The task is to find, among 8 films with (10-10) faces that contain carbon, one with an electron affinity of 2.388 eV, within 0.050 eV. Candidates are calculated one by one with PBEsol in VASP.

The table lists the band gap of each candidate from earlier calculations.

| candidate | crystal structure | film | band gap (eV) |
|---|---|---|---|
| HfTiC2(10-10) | R-3m | 3.6 Å | 0.418 |
| Al5InSeC3S2(10-10) | – | 10 Å, In at the surface | 0.908 |
| C(10-10) | P6_3/mmc | 10.8 Å, H-capped | 2.098 |
| ScNbC2(10-10) | R-3m | 3.7 Å | 0.148 |
| ZrSiC2(10-10) | P6_3mc | 14.2 Å | 0.241 |
| VAlC2(10-10) | P6_3mc | 14.3 Å | 0.000 |
| ZrHfC2(10-10) | R-3m | 3.8 Å | 0.380 |
| SiC(10-10) | wurtzite | 10.7 Å, H-capped | 2.579 |

For films with (10-10) faces that contain carbon, band gap and electron affinity mostly move in opposite directions in earlier results. A larger band gap thus points to a smaller electron affinity. This rule is limited to films with (10-10) faces that contain carbon.

We start with VAlC2(10-10), which gives 5.154 eV. This is too high. The next candidate should have a larger band gap. SiC(10-10), at 2.579 eV, gives 2.359 eV. This crystal meets the target. No further candidates are needed.